Which strain along [010] under uniaxial stress gives GaInSeS2 (Cmc2_1) a minimum direct gap of 2.07 eV, within 0.01 eV? We address this with r2SCAN+D3(BJ) calculations in the unnamed code. Calculations are available only at -2.25, -1.5, -0.75 and 0 %.

At 0 %, the first calculation yields 2.11 eV. The opening run, at an extreme setting, returns too high a value. This leaves settings on one side only. With -0.75 %, the result is 2.07 eV. This agrees with the target within the tolerance, and the search ends.